This part looks for a crystal among 13 crystals of space group Cm that contain phosphorus whose volume per atom is 17.4 Å³, with a tolerance of 0.5 Å³. Candidates are calculated one after the other with PBEsol, using the unnamed code. The following table gives the mean atomic mass of all candidates, which is known beforehand.

| candidate | mean atomic mass (u) |
|---|---|
| B3SbAsP | 43.35 |
| Mn2PCl | 44.08 |
| Al5In2SbAsP5 | 51.15 |
| Ga2In2Sb2AsP | 89.81 |
| AlB2SbAsP | 46.04 |
| Al2GaAs2P | 50.75 |
| Ag10P2S8ICl3 | 67.93 |
| AlGa4SbAsP3 | 59.55 |
| Al4In2Sb4AsP | 77.54 |
| Al5BP6 | 27.63 |
| Al3SbAsP | 51.43 |
| B4AsP3 | 26.39 |
| Ga3SbAsP | 72.80 |

For crystals of space group Cm that contain phosphorus, previous calculations suggest that a higher mean atomic mass usually goes together with a larger volume per atom. The search made use of this trend.

Starting with B4AsP3, the volume per atom comes out as 12.0 Å³.

Since the result is below the target, a crystal with a higher mean atomic mass is chosen next. This is Mn2PCl, whose mean atomic mass is 44.08 u, and it gives 14.4 Å³.

The last two results give a straight line. The target lies at a mean atomic mass of about 66.19 u. Of the candidates left, Ag10P2S8ICl3 is closest (67.93 u). It gives 21.1 Å³.

A linear estimate points to a mean atomic mass of about 54.76 u. Among the remaining crystals, Al3SbAsP is closest (51.43 u). For it, 23.9 Å³ is found.

Here the rule of thumb fails, because the result for Al3SbAsP moved away from the target. The mean atomic mass alone does not decide the outcome, so the search continues. Since the result is above the target, a crystal with a lower mean atomic mass is chosen next. This is AlB2SbAsP, whose mean atomic mass is 46.04 u, and it gives 17.3 Å³.

The result is within the tolerance, which means this crystal is the answer, found after five runs.